We determine at what biaxial strain in the (010) plane the band gap of Li4TeO5 (P-1) comes to 3.71 eV within a tolerance of 0.01 eV. The calculations are carried out with r2SCAN+D3(BJ) in GPAW 26.7.0. The crystal structures were taken from an earlier relaxation with PBEsol. Runs are available at -4.5, -3, -1.5 and 0 % and at no other setting.

The search opens with a run at 0 %, which gives 3.53 eV. With the first run placed at the outermost setting and its result below the target, every remaining candidate lies on one side. The next step is −3 %, and it gives 3.66 eV. The linear estimate from the last two runs places the target at roughly −4.2 %, so the next run is made at −4.5 %, the nearest setting available. It gives 3.70 eV. This lies within the tolerance around the target of 3.71 eV, so the search ends here after three runs.